Finding the biaxial strain in the (010) plane that gives Ta3Al5 (Pmmm) the right volume per atom

At what biaxial strain in the (010) plane does Ta3Al5 (Pmmm) arrive at a volume per atom of 16.52 Å³, give or take 0.02 Å³? The search below answers this with MACE-MPA-0 calculations in MACE 0.3.16. Runs are available at -1.2, 0, +1.2 and +2.4 % and at no other settings.

To begin with, a run at 0 % gives 16.25 Å³. It is known that stretching a crystal usually gives it more volume. Since the value found so far is too low, the search shifts accordingly to +1.2 %, where the result is 16.40 Å³. A straight line through the last two runs reaches the target at about +2.2 %. The nearest available setting is +2.4 %, which gives 16.53 Å³. This result is close enough to the target of 16.52 Å³, and the search stops.